Search over strain along [001] under uniaxial stress for GaSb (zinc blende), target mean nearest-neighbour distance 2.655 Å within 0.001 Å, using PET-MAD-S 1.6 in UPET 0.3.1. Only -3, -2, -1 and 0 % are available as settings.

Run 1, at 0 %, gives 2.658 Å. Because stretching a crystal usually moves its atoms apart and the current value is too high, -2 % is tried next. It gives 2.652 Å. A straight line through the last two runs reaches the target near -1.0 %. The nearest available setting is -1 %, which gives 2.655 Å. The target of 2.655 Å is met within tolerance, so the search stops here.